This search asks which of 13 crystals of space group Fm-3m reaches an effective hole mass of 0.26 mₑ, within 0.04 mₑ. We use r2SCAN in GPAW 26.7.0 and calculate one candidate at a time.

We begin with what earlier calculations tell us: the band gap of every candidate, shown in the table below.

| candidate | band gap (eV) |
|---|---|
| Rb2KAsF6 | 4.974 |
| ScTaPb2O6 | 3.038 |
| Li3Bi | 0.765 |
| CsTlF3 | 2.566 |
| Cs2NaBiI6 | 2.546 |
| YAg3Br6 | 0.629 |
| LiTlCl3 | 1.056 |
| ZrTiSn2O6 | 2.132 |
| Li8I7Cl | 4.396 |
| Rb2AgSbBr6 | 1.064 |
| Cs2AgSbBr6 | 1.110 |
| Ba2ZnTeO6 | 1.603 |
| Sr2YSbO6 | 4.713 |

For crystals of space group Fm-3m, earlier results show that the band gap and the effective hole mass mostly rise together, so that a larger band gap goes with a larger effective hole mass. We used this trend to pick the next candidate.

The calculation for Cs2AgSbBr6, the first candidate, gives 0.36 mₑ. This is too high, so we next take a crystal with a smaller band gap: Li3Bi, whose band gap is 0.765 eV. It gives 0.24 mₑ. So this is the crystal that was sought, and the search ends at this point.